Target minimum optical phonon frequency of ZrSO (P4/nmm) and the corresponding biaxial strain in the (001) plane

The task is to find the biaxial strain in the (001) plane at which the minimum optical phonon frequency of ZrSO (P4/nmm) reaches 158.7 cm⁻¹, to within 0.4 cm⁻¹. Calculations with PBE in VASP are used to answer it. The settings that can be calculated are -1.5, -0.75, 0, +0.75 and +1.5 %. Values in between cannot be run.

The first run, at -1.5 %, gives 164.4 cm⁻¹. Because the first setting was at the edge of the range and its value was too high, the remaining settings all lie in one direction. 0 % follows and returns 161.0 cm⁻¹.

Drawing a straight line through the two most recent results puts the target near +1.01 %. At +0.75 %, the closest available setting, the result is 158.7 cm⁻¹. This is within tolerance of the target, so the search ends after three runs.

The table below lists each run in turn, from first to last.

| strain (%) | min. optical phonon at Γ (cm⁻¹) |
|---|---|
| -1.5 | 164.4 |
| 0 | 161.0 |
| 0.75 | 158.7 |